For TiO2 (Pbca), the effective electron mass should reach 1.29 mₑ, give or take 0.03 mₑ. The setting varied is the shear strain between [010] and [001], and each run uses LDA in SIESTA 5.4.2. The crystal structures were relaxed with r2SCAN before these calculations. Runs are available only at the following settings: 0, +2.25, +4.5 and +6.75 %.

A first run at 0 % yields 1.21 mₑ. A first run at the edge of the range gave too low a value. There is nothing further out to try, so the search moves inward to +2.25 %, which yields 1.30 mₑ. That is within the tolerance, so the search ends here.